Goal: find the pressure at which the minimum direct gap of AlGa3O6 (Cm) reaches 3.04 eV, within 0.02 eV. Calculated with PBEsol in VASP. The available settings are 0, 3, 6, 9 and 12 GPa. Nothing in between can be run.

First run at 6 GPa: 2.92 eV. Too low. One run does not show which way to go. Second run at 3 GPa: 2.80 eV. A line through the last two points hits the target near 9.0 GPa. Closest option is 9 GPa. Got 3.03 eV. Close enough to 3.04 eV. Search done after three runs.

Here are the runs in the order they were done.

<table>
<tr><th>pressure (GPa)</th><th>minimum direct gap (eV)</th></tr>
<tr><td>6</td><td>2.92</td></tr>
<tr><td>3</td><td>2.80</td></tr>
<tr><td>9</td><td>3.03</td></tr>
</table>